Here we search for the biaxial strain in the (111) plane that brings the maximum zone-centre phonon frequency without LO shift of CsCaH3 (cubic perovskite) to 1062 cm⁻¹ within 4 cm⁻¹, using LDA in the unnamed code. The available settings are -1, 0, +1 and +2 %, and no others can be used for a run.

Our first calculation is at 0 %. It gives 1110 cm⁻¹. That is too high, and from a single run we cannot tell which way to go. A second run at +2 % gives 1061 cm⁻¹.

Since this lies within the tolerance, we stop here. To hit 1062 cm⁻¹ exactly, interpolation between the runs suggests about +1.96 %.